The question is which biaxial strain in the (0001) plane gives WMoS4 (P-6m2) a strain normal to the plane of −0.673 %, within 0.070 %. It was answered by calculations with PBE+D3(BJ) in VASP 6.6.1. Calculations are available only at the following settings: -2, -1, +1 and +2 %.

Starting from −2 %, the first result is 0.688 %.

The value so far is too high. Since a crystal that is stretched in a plane usually gets thinner across it, the next setting to try is −1 %, which gives 0.341 %.

From the last two runs, a linear estimate places the target at about +1.9 %. At +2 %, the closest available setting, the result is −0.634 %.

That meets the target within the tolerance, which ends the search after three runs.

All runs mentioned so far are collected in the following table, in the order they were carried out.

<table>
<tr><th>strain (%)</th><th>normal strain (%)</th></tr>
<tr><td>−2</td><td>0.688</td></tr>
<tr><td>−1</td><td>0.341</td></tr>
<tr><td>2</td><td>−0.634</td></tr>
</table>